**The search for a given volume per atom among crystals that contain barium**

Calculations with PBEsol in VASP are used to find, among 13 crystals that contain barium, a crystal with a volume per atom of 25.303 Å³, within 0.700 Å³. The candidates are treated one at a time.

The table below gives the mean atomic mass of the candidates, known before the search begins.

```
candidate,mean atomic mass (u)
BaMg2As2 (I4/mmm),67.2
Ba3SeO2 (I4/mmm),87.2
BaCdC2O6 (R-3m),37.0
BaTiSnPbO6 (I-4),60.7
Ba2VSiO6 (P4/mmm),45.0
Ba2SeO (P4/mmm),92.4
BaZr2PbO6 (P4mm),62.3
Ba6GeSnO2 (Fm-3m),104.7
Ba2Hf2SiCl5 (Immm),83.7
BaNaRePbO6 (F-43m),65.0
BaPb3F8 (Pm-3m),75.9
Ba2TiReO6 (Fm-3m),60.5
Ba3ZnCd2 (P-3m1),117.0
```

Earlier results for crystals that contain barium show that those with a higher mean atomic mass mostly also have a larger volume per atom. This tendency guides the choice of candidates here.

For BaPb3F8, the first crystal considered, the volume per atom comes out as 17.573 Å³. This value is too low, so a crystal with a higher mean atomic mass is considered next: Ba2SeO, whose mean atomic mass is 92.4 u. It gives 29.069 Å³. A straight line through the last two results places the target at a mean atomic mass of about 87.0 u. Of the remaining candidates, Ba3SeO2 comes nearest, with 87.2 u, and it gives 27.049 Å³. Linear estimation from the two latest results indicates a mean atomic mass of about 82.7 u. Of those remaining, Ba2Hf2SiCl5 (83.7 u) is the nearest, and it gives 25.336 Å³. As this value is within the tolerance of the target, the search is concluded, and this crystal is the one sought.